The goal is an ionisation energy of 8.5 eV, within 0.2 eV. The candidates are 12 films that contain oxygen. We compute them one by one using HISS+SOC in the unnamed plane-wave code. The structures were relaxed beforehand. That was done with HSE06.

Here is the band gap of each candidate. We know these from earlier calculations.

```
candidate      crystal structure    film  band gap (eV)
NbGaO4(001)                 P2/c   7.4 Å           5.05
Ba3Lu2O6(101)             I4/mmm   4.2 Å           4.14
CaSnO3(10-11)                R-3   4.5 Å           4.68
Ca2PtO4(100)                Pbam  14.3 Å           2.15
CdSnO3(11-20)                R3c  11.1 Å           3.12
Bi2SeO6(110)                Ccce  10.7 Å           4.20
TaGaO4(010)                 P2/c  11.2 Å           5.72
BiVO4(100)              I4_1/amd   7.3 Å           4.65
HfO2(010)                   Pnma   8.2 Å           6.29
Ba4P2O(110)                 Cmce   9.7 Å           1.52
InBiO3(11-20)                R3c   8.8 Å           4.02
ScZrTaO6(100)             P4_2nm   7.2 Å           5.86
```

For films that contain oxygen, a larger band gap mostly goes with a higher ionisation energy. That is what earlier results show. So it guides which candidate we pick.

1. Take TaGaO4(010) first. It gives 9.4 eV.
2. Too high. We move to NbGaO4(001), whose band gap is smaller at 5.05 eV. That gives 8.5 eV.

This meets 8.5 eV within the tolerance. So the search has found its crystal.